This search goes through 11 crystals of space group Imm2 to find one with a formation energy of -0.2175 eV/atom, within 0.0500 eV/atom. The formation energy is calculated for one candidate at a time, using PBE+D3(BJ) in Quantum ESPRESSO 7.5.

Known mean atomic mass of the candidates:

| candidate | mean atomic mass (u) |
|---|---|
| InB7P8 | 27.39 |
| Al3B5N8 | 15.44 |
| AlB3P4 | 22.91 |
| LiS2ClO2 | 23.08 |
| B7SbP8 | 27.83 |
| AlB7P8 | 21.90 |
| In3B5N8 | 31.91 |
| AlB7As8 | 43.88 |
| AlB7N8 | 13.42 |
| B7SbN8 | 19.34 |
| InB3N4 | 25.41 |

Among crystals of space group Imm2, a higher mean atomic mass has mostly gone together with a higher formation energy in earlier results, which helps guide the choice here. The first candidate is AlB3P4, and its formation energy comes out as 0.2440 eV/atom. To bring the value down, we choose a crystal with a lower mean atomic mass, namely AlB7N8 (13.42 u). The result is -1.0105 eV/atom. A linear estimate from the last two results points to a mean atomic mass of roughly 19.42 u. The closest remaining candidate is B7SbN8, at 19.34 u, which gives -0.3086 eV/atom. From the last two results, a straight line suggests a mean atomic mass of about 20.11 u. Among the remaining crystals, AlB7P8 with 21.90 u is closest. It gives 0.1827 eV/atom. After four runs, the search ends without a hit. The results and the search rule point to a mean atomic mass between 19.34 u and 21.90 u for the crystal we are after, and no candidate left on the list sits there. Closest result: B7SbN8, with -0.3086 eV/atom.